Change in volume per atom of LiGa2Ir (Heusler) as a function of pressure

At which pressure does the change in volume per atom of LiGa2Ir (Heusler) come to -4.170 %, within 0.300 %? Calculations with PET-OMAD-S in UPET are used to answer this. Results can be obtained for 3, 6, 9 and 12 GPa, and for no setting in between or beyond.

The search begins at 9 GPa, which gives -5.911 %. The value is too low. A single run gives no direction, so a second run follows at 3 GPa, giving -2.210 %.

The linear estimate from the last two runs is about 6.2 GPa. The closest setting that can be run is 6 GPa, and it gives -4.164 %. The value falls inside the tolerance, which ends the search.